To find a crystal with a density of 3.32 g/cm³ (tolerance 0.20 g/cm³) among 15 crystals of space group C2/m that contain sulfur, we calculated candidates individually with PBE in VASP. Known values of the mean atomic mass for all candidates are given in the following table.

```
candidate    mean atomic mass (u)
Mg4ZnS5                        32
Ge4SeS3                        58
Zr2HfSnS8                      61
Pb6S5O                        118
Zr2WSnS8                       62
Mg3Zn2Cd3S8                    50
Sn4SeS3                        81
ZrHfTi2S8                      52
Ba2PbBiS6                      88
Sb4Te3S3                       97
Hg4SeS3                       122
TiV2WS8                        49
Pb4SeS3                       125
Ni3Bi2S2                       94
Li5TaS5                        34
```

In earlier results for crystals of space group C2/m that contain sulfur, those with a higher mean atomic mass were mostly found to have a higher density, and the candidates were selected accordingly.

Starting with Pb6S5O, we obtain a density of 7.74 g/cm³.

Next, TiV2WS8 was chosen for its lower mean atomic mass of 49 u, since the previous value was too high. It yields 4.44 g/cm³.

With the value above the target, we turned to Mg4ZnS5, whose mean atomic mass is lower at 32 u, giving 3.05 g/cm³.

From the last two results, a straight line meets the target at a mean atomic mass of roughly 35 u. Among those left, Li5TaS5 is nearest with 34 u, and its result is 3.10 g/cm³.

With the results in hand and the search rule applied, the wanted crystal is expected to have a mean atomic mass between 34 u and 49 u. Among the candidates not yet tried, none lies in that range, and the search therefore ends here. The closest value was found for Li5TaS5, namely 3.10 g/cm³.